The question here is which share of Ga replaced by Al gives Ga8SbP7 (Cm) a longitudinal speed of sound of 5.2 km/s, within 0.1 km/s. It is answered by a series of SevenNet-0 calculations in SevenNet. Calculations are available only at the settings 12.5, 62.5, 75 and 100 %.

The initial run is made at 62.5 % and gives 6.0 km/s. A second point is needed, as the value is too high but one run cannot show which way to go. At 12.5 %, the result is 5.2 km/s. That result is within the tolerance, and the search is complete after two runs.